Problem: which of 8 crystals of space group P4/mmm has a mean nearest-neighbour distance of 2.966 Å, within 0.020 Å? The mean nearest-neighbour distance is calculated for one candidate at a time with vdW-DF-C09 in SIESTA.

The candidates, with their known mean atomic mass, are:

```
candidate  mean atomic mass (u)
Sr2SO                        56
InAu2Pd                     154
RbTlH2                       73
NaLaTi2O6                    35
InCuAg2                      99
Ba2SO                        81
Mg2SO                        24
Ca2SO                        32
```

For crystals of space group P4/mmm, a higher mean atomic mass mostly goes with a larger mean nearest-neighbour distance, as earlier results show. We use this to choose.

The first candidate is Ba2SO, whose mean nearest-neighbour distance comes out as 3.006 Å. To bring the value down, RbTlH2 is calculated (mean atomic mass 73 u, lower): 2.960 Å. Here we have found the crystal in question, and no further run is needed.